The question is which of 14 crystals of space group Cm that contain selenium has a mean nearest-neighbour distance of 2.96 Å, within 0.02 Å. We calculate the mean nearest-neighbour distance with LDA in CP2K, one candidate at a time.

The following table lists the mean atomic mass of each candidate, known before the search.

| candidate | mean atomic mass (u) |
|---|---|
| Cd6Te5Se | 116 |
| In3Ag3TeSe5 | 99 |
| In3Se2S | 89 |
| Ge2Sb4Te7Se | 115 |
| Sc2Sb2Te5Se | 105 |
| Sb4Te5Se | 120 |
| Sc3AsTe5Se | 93 |
| Mo2TeSe3 | 93 |
| Ga4TeSe2S | 75 |
| Ti2SeS3 | 45 |
| Ge4Sn2Te3Se3 | 96 |
| HgCdSe2 | 118 |
| Sc2Sb2Te3Se3 | 95 |
| Mg4Pb4SeS7 | 77 |

For crystals of space group Cm that contain selenium, previous results suggest that the mean atomic mass and the mean nearest-neighbour distance tend to rise together: a higher mean atomic mass mostly means a larger mean nearest-neighbour distance. The search makes use of this.

Our first calculation was for Sc2Sb2Te5Se. Its mean nearest-neighbour distance is 2.86 Å. Too low. We therefore moved to a higher mean atomic mass and took Cd6Te5Se, with 116 u. It yields 2.73 Å. The result for Cd6Te5Se moved away from the target, against the rule of thumb, so the mean atomic mass is not all that counts. Since the value is too low, we picked Sb4Te5Se, which has a higher mean atomic mass of 120 u. The result is 2.96 Å. With this value inside the tolerance, the search is complete and this crystal is the answer.